# On locating a prescribed interlayer binding energy among sheets that contain zirconium

The following question is considered: which of 8 sheets that contain zirconium has an interlayer binding energy of 0.229 J/m², within 0.005 J/m²? The interlayer binding energy is obtained with PBE+D3(BJ) in VASP 6.6.1, one candidate after another. From earlier calculations, the layer spacing is known for each of the candidates. The table below gives these values.

```
candidate                              form  layer spacing (Å)
ZrS2         turned 180°, S over a deeper S               5.82
ZrAsBr                 parallel, As over Br               6.75
ZrTe2      turned 180°, Te over a deeper Te               6.78
ZrSeS               turned 180°, Se over Zr               5.99
ZrTiBr2             turned 180°, Br over Ti               9.32
ZrTeSe              turned 180°, Se over Te               6.99
ZrBrN               turned 180°, Br over Br              10.22
ZrCl                turned 180°, Cl over Cl               9.34
```

The selection makes use of the observation, from earlier results for sheets that contain zirconium, that a larger layer spacing is mostly accompanied by a lower interlayer binding energy. A value of 0.368 J/m² results for ZrTiBr2, the first candidate. Since the value exceeds the target, a candidate with a larger layer spacing is chosen, namely ZrBrN (10.22 Å). The calculation yields 0.230 J/m². This crystal is therefore the one that was sought, and the search ends.